For ZrHf3Si4S4 (I4mm), which biaxial strain in the (100) plane brings the volume per atom to 16.843 Å³, within 0.040 Å³? We calculate it with PBE, using the unnamed code. Only -1.6, -0.8, 0, +0.8 and +1.6 % are possible settings for a run here.

At +1.6 % the result is 17.284 Å³. The current value is too high, and stretching a crystal usually gives it more volume. So the next run uses +0.8 %. The result is 17.084 Å³. Fit a straight line to the last two results and the target lands at roughly -0.16 %. At 0 %, the nearest setting, we get 16.870 Å³. That lands within the tolerance around the target 16.843 Å³, and we stop.